To find a crystal among 8 crystals of space group Pnnm with a minimum direct gap of 0.9 eV (within 0.1 eV), candidates were calculated one after another at the r2SCAN+rVV10 level using VASP.

The following table collects the volumes per atom of the candidates, which are known from earlier calculations.

| candidate | volume per atom (Å³) |
|---|---|
| FeTe2 | 20.944 |
| RuP2 | 14.479 |
| FeS2 | 13.368 |
| RuSb2 | 21.325 |
| FeSe2 | 16.305 |
| Mg2C3 | 12.395 |
| RuSe2 | 18.280 |
| RuAs2 | 16.754 |

Among crystals of space group Pnnm, a larger volume per atom has mostly gone with a smaller minimum direct gap in earlier results, and the choice of candidates is guided by this. The search starts with RuP2, which yields a minimum direct gap of 1.1 eV. The value lies above the target, and the next candidate, FeSe2, has a larger volume per atom of 16.305 Å³. It yields 1.3 eV. The value for FeSe2 departs further from the target, against the expected trend, so the volume per atom is evidently not the only factor. As the result is too high, RuSe2 was taken next because of its larger volume per atom, 18.280 Å³, and it gives 1.4 eV. This result for RuSe2 goes against the rule of thumb, moving away from the target, and so the volume per atom cannot be all that matters. With the result above the target, we turned to FeTe2, whose volume per atom of 20.944 Å³ is larger, and found 0.9 eV. This matches the target of 0.9 eV within the tolerance, so this crystal is the one in question.